This search looks for a crystal with a band gap of 5.891 eV, within 0.100 eV, among 11 crystals that contain magnesium. The band gap is calculated with WC in Quantum ESPRESSO 7.5, one candidate at a time. PBE was used for an earlier relaxation of the crystal structures. The search uses the known mean atomic mass of each candidate, given below.

```
candidate	mean atomic mass (u)
MgTi2O5 (Cmcm)	25.00
Mg2HfTiO6 (Pmm2)	37.10
CaMgAl8Co2 (Cmmm)	33.18
LiMgP (P-62m)	20.74
Na2MgPb (P6_3/mmc)	69.37
MgAuP (P-62m)	84.08
Mg2ZnO3 (Immm)	27.00
Y2MgGe2 (P4/mbm)	69.48
MgCuP (P-62m)	39.61
CaMg3F8 (Pm-3m)	22.08
Mg3AlBS6 (Pmn2_1)	27.55
```

Earlier results for crystals that contain magnesium show that those with a higher mean atomic mass mostly have a smaller band gap. This guides the choice of candidates.

Mg2HfTiO6 is calculated first. It gives 2.740 eV. Since the value is too low, the next crystal needs a lower mean atomic mass. CaMg3F8 has a mean atomic mass of 22.08 u. Its calculated value is 5.938 eV. The target of 5.891 eV is met by this crystal. The search stops after two runs.